Among 12 crystals of space group P-4m2, which one has a shear modulus of 12.5 GPa, within 2.0 GPa? Calculations with PET-MAD-S 1.6 in UPET 0.3.1 check one candidate at a time.

The mean nearest-neighbour distance of every candidate is known from earlier calculations. Here they are.

| candidate | mean nearest-neighbour distance (Å) |
|---|---|
| Al4Sb3As | 2.609 |
| TiTlCuN2 | 2.184 |
| CuAgBr2 | 2.514 |
| ScInN2 | 2.125 |
| Sr2CdSe2F2 | 2.567 |
| In5TlBi6 | 3.115 |
| GeSn3 | 2.729 |
| MgNb6In | 2.725 |
| Zn6Te5S | 2.581 |
| Si3Ge | 2.370 |
| ScAlP2 | 2.438 |
| RbMgInP2 | 2.771 |

We choose by mean nearest-neighbour distance. For crystals of space group P-4m2, a larger mean nearest-neighbour distance has mostly gone with a lower shear modulus.

1. We begin with Zn6Te5S and get 25.6 GPa.
2. Above the target. The next candidate, GeSn3, has a larger mean nearest-neighbour distance of 2.729 Å. It gives 20.4 GPa.
3. The result is above the target. We pick a crystal with a larger mean nearest-neighbour distance. This is RbMgInP2, at 2.771 Å. It gives 11.3 GPa.

So this is the crystal we wanted. It meets 12.5 GPa.